Searching crystals of space group P1 for a given formation energy

Here 12 crystals of space group P1 are searched for a formation energy of -1.512 eV/atom, within 0.060 eV/atom. MACE-MPA-0 runs in MACE take them one after another. Known from earlier calculations, the mean nearest-neighbour distance values of the candidates are as follows.

```
candidate      mean nearest-neighbour distance (Å)
Na3AgGe2S6                                    2.39
PdPt3Bi3Sb5                                   2.73
Cu4SiGeS6                                     2.22
K4Zn3CdO6                                     2.20
ZrHfCN                                        2.29
Ta5NbC2N                                      2.17
Y2Sc2InN5                                     2.30
ZrSiGeSnO8                                    1.74
MgAg2SiS4                                     2.28
Al6GaInB4As12                                 2.27
AlInSO2                                       1.97
ZrSi2GeN4O2                                   1.73
```

The choice rests on earlier results for crystals of space group P1. There, the formation energy is mostly higher where the mean nearest-neighbour distance is larger.

The first candidate is Cu4SiGeS6. Its formation energy comes out as -0.389 eV/atom.

The last result is above the target, so the search moves to a smaller mean nearest-neighbour distance. ZrSiGeSnO8, with 1.74 Å, gives -2.351 eV/atom.

Linear estimate from the last two results: a mean nearest-neighbour distance near 1.95 Å. Of the remaining candidates, AlInSO2, at 1.97 Å, comes nearest. Result: -1.820 eV/atom.

A straight line through the last two results puts the target at a mean nearest-neighbour distance of about 2.10 Å. Closest among those left is Ta5NbC2N (2.17 Å), which gives -0.672 eV/atom.

The search ends without a match. Judging by the results so far and the rule behind the search, the wanted crystal should have a mean nearest-neighbour distance between 1.97 Å and 2.17 Å. None of the untried candidates falls in that range. The closest result was that of AlInSO2, at -1.820 eV/atom.